Crystals of three elements: search for a set volume per atom

The target was a volume per atom of 20.4 Å³, within 1.0 Å³, among 15 crystals of three elements. Each candidate was calculated separately with PBEsol+D3 in GPAW.

The candidates and their known values of mean atomic mass were as follows.

```
candidate,structure,mean atomic mass (u)
CsSnI3,cubic perovskite,126.5
BiTeBr,P3m1,138.8
PtTeSe,P3m1,133.9
TiNCl,Pmmn,32.4
Zr2AlSi,Amm2,59.4
KAlO3,cubic perovskite,22.8
Cd2SeS,P3m1,84.0
CsPbBr3,cubic perovskite,116.0
Zn2SeS,P-4m2,60.4
TaSeS,P3m1,97.3
WSeS,P-3m1,98.3
SrFeO3,cubic perovskite,38.3
MgCdS2,P4/mmm,50.2
HfPbO3,cubic perovskite,86.7
TiTeSe,P3m1,84.8
```

Among crystals of three elements, a higher mean atomic mass had mostly gone with a larger volume per atom in earlier results, and the candidates were chosen accordingly.

1. The first candidate, KAlO3, gave a volume per atom of 11.0 Å³.
2. Since the value was below the target, the search moved to a higher mean atomic mass with Zr2AlSi, at 59.4 u, which gave 17.9 Å³.
3. From the last two results, a straight line gave a mean atomic mass of roughly 72.7 u for the target. Cd2SeS, with 84.0 u, was nearest among those left and gave 25.5 Å³.
4. A straight line through the last two results put the target at a mean atomic mass of about 67.5 u. Of the remaining candidates, Zn2SeS (60.4 u) came nearest and gave 20.2 Å³.

With this result, the crystal that had been sought was found after four runs.